### Finding a crystal with a chosen substitution energy among phosphorus-doped crystals that contain sulfur

This section searches 16 phosphorus-doped crystals that contain sulfur for a substitution energy of 2.341 eV, with a tolerance of 0.090 eV. The substitution energy is calculated for each candidate in turn, with SevenNet-l3i5 in SevenNet 0.13.0. The table below lists the distance to the site's neighbours of every candidate, taken from earlier calculations.

```
candidate    crystal structure                                                             defect  mean distance to neighbours (Å)
Nb2BiSbS4                P-3m1                                          P-doped, cell of 32 atoms                             2.49
Cd5Te4S                    R3m                                          P-doped, cell of 30 atoms                             2.53
CoSbS                    P2_13                                          P-doped, cell of 48 atoms                             2.34
Pb4SeS3                   Pmmm                                          P-doped, cell of 32 atoms                             2.95
TaInS2                   P-6m2                                          P-doped, cell of 36 atoms                             2.48
Cd2SeS                    P3m1                                          P-doped, cell of 36 atoms                             2.56
NaS                   P6_3/mmc  P-doped, +1% biaxial strain in the (0001) plane, cell of 32 atoms                             2.13
LaS2                    P2_1/c                                          P-doped, cell of 24 atoms                             2.97
CuAsS                     Pnma                                          P-doped, cell of 24 atoms                             2.28
Cd6Te2Se3S                P3m1                                          P-doped, cell of 36 atoms                             2.54
PtS                   P4_2/mmc   P-doped, −1% biaxial strain in the (001) plane, cell of 32 atoms                             2.29
Cd3Se2S                  P-3m1                                          P-doped, cell of 24 atoms                             2.76
Ga2Ag2TeS3                  C2                                          P-doped, cell of 32 atoms                             2.39
Ag2HgGeTe3S                 Cm                                          P-doped, cell of 32 atoms                             2.42
MgZn2Cd2S5                 R3m                                          P-doped, cell of 40 atoms                             2.42
Hf2SN2                P6_3/mmc                                          P-doped, cell of 30 atoms                             2.95
```

Earlier results for phosphorus-doped crystals that contain sulfur show that those with a larger distance to the site's neighbours mostly have a higher substitution energy. This guides the choice of the next candidate. Starting with P-doped Ag2HgGeTe3S, the substitution energy comes out at 0.789 eV. Since the value is too low, the search turns to a larger distance to the site's neighbours, choosing P-doped LaS2 (2.97 Å). It gives 2.260 eV. This crystal is the one that was looked for, so the search ends after two runs.